The goal is a crystal with a minimum direct gap of 0.5 eV, within 0.1 eV. The candidates are 9 crystals of three elements. We compute them one after another with optB86b-vdW in VASP 6.6.1. Before computing these properties, we relaxed each structure with PBEsol.

The mean atomic mass is already known for every candidate, as listed below.

| candidate | mean atomic mass (u) |
|---|---|
| FeTeS (Pmn2_1) | 71.83 |
| Tl3Br2Cl (P-6m2) | 134.73 |
| Pb4Se3S (Pmmm) | 137.22 |
| YVO4 (I4_1/amd) | 33.97 |
| BaZrO3 (P6_3/mmc) | 55.31 |
| BaTiO3 (cubic perovskite) | 46.64 |
| Hg3Pb2Te5 (I-4m2) | 165.42 |
| NbInO4 (P2/c) | 45.29 |
| Ba2CaAs2 (Cmc2_1) | 92.92 |

Previous results on crystals of three elements indicate that the minimum direct gap is mostly smaller where the mean atomic mass is higher. The search relies on this trend. Our first candidate, Tl3Br2Cl, yields 1.8 eV. This exceeds the target. The next candidate has a higher mean atomic mass. We choose Hg3Pb2Te5, with 165.42 u, which yields 0.5 eV. With this result inside the tolerance, the search identifies this crystal and stops.